I am searching for the biaxial strain in the (001) plane that brings the band gap of La2YAl3O9 (Cmmm) to 2.979 eV, within 0.030 eV. Each run is an RPBE calculation in SIESTA 5.4.2. All geometries come from an earlier relaxation with PBE. For this, I am restricted to runs at 0, +1, +2 and +3 %.

I started at 0 % and got 3.317 eV.
My starting point was already at the end of the range, and the result there was too high. That leaves only one direction to go, so the next run was +2 %, which gave 2.971 eV.
This is within tolerance, so the search ends after two runs.